At what strain along [0001] under uniaxial stress does the transverse strain of Mg3Sb2 (P-3m1) reach 0.16 %, to within 0.03 %? We answer this with calculations using PBEsol in VASP. The setting cannot be varied freely here, because results can be obtained at -1.6, -0.8, +0.8 and +1.6 % and at no other values.

At +0.8 %, the starting point, the result is −0.15 %. At this stage the value is too low. It is known that a crystal that is stretched in one direction usually shrinks across it, and so the setting −1.6 % should bring the value closer to the target. The run gives 0.36 %. A linear estimate from the last two points puts the target at roughly −0.66 %, so the next run is at −0.8 %, the nearest setting we can use. It yields 0.18 %. Since this is close enough to the target of 0.16 %, no further runs are needed.